# Minimum direct gap of InGaZnO4 (R3m) as a function of strain along [0001] under uniaxial stress

The aim here is to find the strain along [0001] under uniaxial stress at which InGaZnO4 (R3m) has a minimum direct gap of 1.362 eV, give or take 0.007 eV. Each run uses LDA in the unnamed code. For this, the options are -4.5, -3, -1.5 and 0 %, with nothing outside that list.

First up is 0 %, giving 1.315 eV. Run one used an extreme setting, and its value was too low. That leaves settings on one side only, and -3 % comes next, giving 1.413 eV. Drawing a straight line through the last two results puts the target near -1.4 %. We run the nearest available setting, -1.5 %, and get 1.366 eV. That is within tolerance of the target, so the search stops here after three runs.